The search covers 15 films with (100) faces that contain sulfur. Work function is calculated successively with PBEsol in VASP 6.6.1 until a value within 0.06 eV of 5.04 eV is found.

The mean nearest-neighbour distance of each candidate is known from earlier calculations:

| candidate | crystal structure | film | mean nearest-neighbour distance (Å) |
|---|---|---|---|
| Pb5Se3S2(100) | I4/mmm | 6.4 Å | 2.852 |
| Ir5S2O8(100) | – | 11 Å, S at the surface | 1.993 |
| Sn7Se5S2(100) | C2/m | 8.4 Å | 2.723 |
| Ti3SO5(100) | – | 14 Å, S at the surface | 1.959 |
| TlFeNiS2(100) | I-4m2 | 5.5 Å | 2.285 |
| Mo3Si3S2O10(100) | – | 10 Å, S at the surface | 1.863 |
| Rb3In2AuS3(100) | – | 10 Å, In at the surface | 2.811 |
| NiPt2Te2S(100) | – | 8 Å, S at the surface | 2.430 |
| W2SO3(100) | – | 10 Å, S at the surface | 1.999 |
| Bi2SO2(100) | I4/mmm | 5.7 Å | 2.363 |
| Mo2SO3(100) | – | 9 Å, S at the surface | 2.000 |
| BaNiS2(100) | P4/nmm | 6.5 Å | 2.427 |
| Ti3Nb3S2O10(100) | – | 10 Å, S at the surface | 2.005 |
| RuS2(100) | Pnnm | 6.8 Å | 2.176 |
| CeBiS2O(100) | P4/nmm | 4.0 Å | 2.407 |

Trend used for selection, valid for films with (100) faces that contain sulfur: a larger mean nearest-neighbour distance usually goes with a smaller work function, according to earlier results.

The search starts with Mo2SO3(100), which gives 5.35 eV. The result exceeds the target. The next choice, RuS2(100), has a larger mean nearest-neighbour distance of 2.176 Å and gives 5.04 eV. This crystal is the one that was looked for.